**Which of the antimony-doped crystals that contain sulfur meets the maximum gap near the Fermi level target**

Target: a maximum gap near the Fermi level of 0.58 eV, within 0.03 eV, among 13 antimony-doped crystals that contain sulfur. Calculations run one candidate at a time, with r2SCAN in VASP 6.6.1.

From earlier calculations, change in volume per atom for each candidate is as follows.

```
candidate   crystal structure                      defect  change in volume (%)
LiHS                   Pmc2_1  Sb-doped, cell of 24 atoms                   6.4
Zn5Te4S                   R3m  Sb-doped, cell of 40 atoms                   2.0
NaAlTeS                  Pmm2  Sb-doped, cell of 32 atoms                  -0.1
CdS2                     Pa-3  Sb-doped, cell of 24 atoms                   3.0
ZnGa2S4                   I-4  Sb-doped, cell of 35 atoms                   4.5
HgS                    P3_221  Sb-doped, cell of 24 atoms                   2.9
Pb5Se4S                  R-3m  Sb-doped, cell of 30 atoms                  -0.7
CdHgTeS                  Pmm2  Sb-doped, cell of 32 atoms                   0.8
SiS2                    I-42d  Sb-doped, cell of 24 atoms                   5.1
SnS2                    I-42d  Sb-doped, cell of 30 atoms                   1.1
GeCS4                     I-4  Sb-doped, cell of 30 atoms                   3.2
Cd3Hg2SeS4              I-4m2  Sb-doped, cell of 30 atoms                   2.1
ZnHgS2                    R3m  Sb-doped, cell of 28 atoms                   3.2
```

In antimony-doped crystals that contain sulfur, change in volume per atom is a useful guide, since earlier results mostly pair a larger change in volume per atom with a larger maximum gap near the Fermi level. Starting with Sb-doped NaAlTeS: 0.43 eV. That is below the target, so the next candidate should have a larger change in volume per atom: Sb-doped CdHgTeS, whose change in volume per atom is 0.8 %. It gives 0.56 eV. That matches the target of 0.58 eV within the tolerance. Search done after two runs.